# Finding the number of layers that gives GeO (P4/nmm) a desired ionisation energy

Calculations with LDA in GPAW 26.7.0 are used to determine the number of layers at which GeO (P4/nmm) reaches an ionisation energy of 5.212 eV, allowing a deviation of 0.040 eV. The geometries were not relaxed anew here, but taken from an earlier relaxation with r2SCAN+rVV10. Calculations are available only at 1, 2, 3 and 5 layers, so the answer can be given only in terms of these settings.

Starting at 3 layers, the first run returns 5.139 eV. With the value too low and only one point available, it is unclear which way the setting should move, so a further run is made at 1 layer, where the result is 5.831 eV. Because the results at 1 layer and 3 layers lie on either side of the target, 2 layers, a setting between the two, is chosen next, and it gives 5.236 eV. With this value inside the tolerance, the search is complete, having taken three runs in total.